Question: at which strain along [001] under uniaxial stress does the band gap of Li2O (antifluorite) reach 6.605 eV, within 0.010 eV? Calculations with HSE06 in the unnamed code answer it. The set of possible settings is fixed. It consists of 0, +1.5, +3 and +4.5 %.

A first calculation at 0 % yields 6.663 eV. A value that is too high at an end setting leaves one direction open. The search takes that direction. +1.5 % gives 6.599 eV.

The result is close enough to the target 6.605 eV. No further run is needed. For exactly 6.605 eV, interpolation gives about +1.36 %.